Selecting from crystals that contain indium by formation energy

Which of 11 crystals that contain indium has a formation energy of −0.494 eV/atom, within 0.080 eV/atom? We calculate the formation energy for one candidate at a time, with r2SCAN in VASP.

Earlier work gives us the mean nearest-neighbour distance for all candidates. The table collects them.

| candidate | structure | mean nearest-neighbour distance (Å) |
|---|---|---|
| Ga2In4Sb3As3 | P-4m2 | 2.635 |
| AlGa2InO6 | Cm | 1.855 |
| SrIn2Si2 | I4/mmm | 2.776 |
| In4SeSO4 | P-6m2 | 2.319 |
| Y3InN4 | C2/c | 2.397 |
| In6As5P | P3m1 | 2.621 |
| Al3Ga2InSb6 | Pm | 2.675 |
| ScInO3 | C2/m | 2.057 |
| InSe | rock salt | 2.932 |
| In2Ag2TeS3 | C2 | 2.544 |
| AlGa6InN8 | P1 | 1.938 |

The choice follows a trend from earlier results for crystals that contain indium: a larger mean nearest-neighbour distance mostly comes with a higher formation energy.

The first candidate is ScInO3. Its formation energy comes out as −2.794 eV/atom. Too low. InSe has a larger mean nearest-neighbour distance, 2.932 Å. Its result is −0.544 eV/atom. This is the crystal we are looking for, so the search ends.